The aim is to find the share of In replaced by Ga at which the band gap of InP (zinc blende) reaches 1.907 eV, within 0.060 eV. This is determined by a series of mBJ calculations in VASP. All structures were first relaxed using PBE, and the present calculations were performed on these relaxed structures. Calculations are available only at the following settings: 0, 25, 50, 75 and 100 %.

At 50 %, the initial calculation yields 1.773 eV. This is below the target, and a single run does not show in which direction to move. A second run is therefore made at 25 %, giving 1.591 eV. A linear estimate from the two latest runs gives approximately 68 %. The nearest available setting is 75 %, where the result is 2.067 eV. The search ends without a setting that satisfies the tolerance. Between the neighbouring settings 50 % and 75 % the result passes the target of 1.907 eV, but neither is close enough. The best available is 50 %, at 1.773 eV. Linear interpolation places the target at about 61 %.

The following table summarises all runs in the sequence in which they were performed.

| share replaced (%) | band gap (eV) |
|---|---|
| 50 | 1.773 |
| 25 | 1.591 |
| 75 | 2.067 |